The question addressed here is which share of Ni replaced by Cu gives NiB (Cmcm) a lattice parameter b of 7.402 Å, with a tolerance of 0.002 Å. The answer is obtained from PBE calculations in VASP. Calculations are available only at the following settings: 0, 8.33, 12.5 and 25 %.

A first calculation is carried out at 12.5 %. It gives 7.397 Å. Being below the target, this result calls for a second run to show the direction of change. At 25 %, the value is 7.403 Å. The result matches the target within the tolerance, and the workflow stops after two runs. From the runs on either side, the setting that gives exactly 7.402 Å is estimated by interpolation to be about 22.92 %.